Question: which of the 14 crystals of space group Pm-3m that contain selenium has a Debye temperature of 239.9 K, within 10.0 K? The Debye temperature is calculated with PET-OMAD-S in UPET, one candidate at a time.

Earlier calculations give the following values of mean nearest-neighbour distance for the candidates.

| candidate | mean nearest-neighbour distance (Å) |
|---|---|
| La4Se3S | 2.991 |
| Ba3PbSe4 | 3.230 |
| Pb4TeSe3 | 3.102 |
| Sr3MgSe4 | 3.031 |
| Mg4SeO3 | 2.326 |
| La3YSe4 | 2.973 |
| Sr4TeSe3 | 3.156 |
| La4P3Se | 3.002 |
| Ge3PbSe4 | 2.867 |
| Sr4Te3Se | 3.255 |
| Y4SeS3 | 2.760 |
| Cd3PbSe4 | 2.878 |
| Mg4Se3S | 2.693 |
| Li8SeS3 | 2.470 |

The choice is guided by earlier results for crystals of space group Pm-3m that contain selenium, in which those with a larger mean nearest-neighbour distance mostly have a lower Debye temperature.

The first candidate is Cd3PbSe4. Its Debye temperature: 222.4 K.

Too low. Next candidate, smaller in mean nearest-neighbour distance: Ge3PbSe4 (2.867 Å), with 242.8 K.

This meets the target of 239.9 K, so the search ends with this crystal.